Screening elemental crystals for a desired bulk modulus

Which of 9 elemental crystals has a bulk modulus of 25.7 GPa, within a tolerance of 4.0 GPa? To answer this, the bulk modulus of individual candidates is calculated in turn with PET-OMat-S in UPET. Values of the volume per atom, obtained in earlier calculations, are available for all candidates and are given below.

\begin{tabular}{lrr}
\hline
candidate & structure & volume per atom (Å³) \\
\hline
Ta & P6/mmm & 18.655 \\
Si & diamond & 20.423 \\
Ti & P6/mmm & 17.144 \\
Rb & fcc & 91.389 \\
Li & fcc & 20.085 \\
Si & C2/m & 21.235 \\
Bi & fcc & 31.183 \\
Li & bcc & 20.153 \\
Y & fcc & 32.331 \\
\hline
\end{tabular}

As earlier results for elemental crystals show, those with a larger volume per atom mostly have a lower bulk modulus, and this relationship informs the order in which candidates are examined. The first candidate is Bi, with a bulk modulus of 48.2 GPa. This value is too high, so a crystal with a larger volume per atom is considered next: Y, whose volume per atom is 32.331 Å³. It gives 35.2 GPa. The result is above the target, which points to a crystal with a larger volume per atom. For Rb, with a volume per atom of 91.389 Å³, the value obtained is 3.2 GPa. After three runs, the search ends without a match. The results so far, read together with the rule that guided the search, place the wanted crystal at a volume per atom between 32.331 Å³ and 91.389 Å³. However, none of the remaining candidates falls within this interval. The closest result was that of Y, at 35.2 GPa, against a target of 25.7 GPa.